**Thickness of a film with (100) faces required for a target electron affinity in HfO2 (P4_2/nmc)**

The target is an electron affinity of 1.562 eV for HfO2 (P4_2/nmc), within 0.020 eV, and the setting to be found is the thickness of a film with (100) faces. All runs use r2SCAN in VASP 6.6.1. Calculations can be run only at the following settings: 3.6, 5.3, 7.1 and 8.9 Å.

At 3.6 Å, the first calculation gives 1.965 eV. The starting setting sat at the edge of what is available, and the value it produced is too high. That leaves only settings on one side. Running 5.3 Å next gives 1.826 eV. The direction was right, but the step was not large enough. A run further on, at 8.9 Å, gives 1.565 eV. The value falls within the tolerance of the target, which completes the search in three runs.